Matching the density of NbW2Mo (P2/m) to a target value through the biaxial strain in the (001) plane

The biaxial strain in the (001) plane at which the density of NbW2Mo (P2/m) reaches 14.177 g/cm³, within 0.020 g/cm³, is sought by calculations with r2SCAN in VASP. Calculations are available for -1, 0, +1 and +2 % only.

Starting at -1 %, a value of 14.322 g/cm³ is obtained. It is known that stretching a crystal usually lowers its density. As the current value is too high, +1 % is run next and gives 14.018 g/cm³.

A straight line through the last two runs reaches the target at about 0.0 %. The nearest available setting, 0 %, gives 14.172 g/cm³. The target of 14.177 g/cm³ is met within the tolerance, and the search is stopped.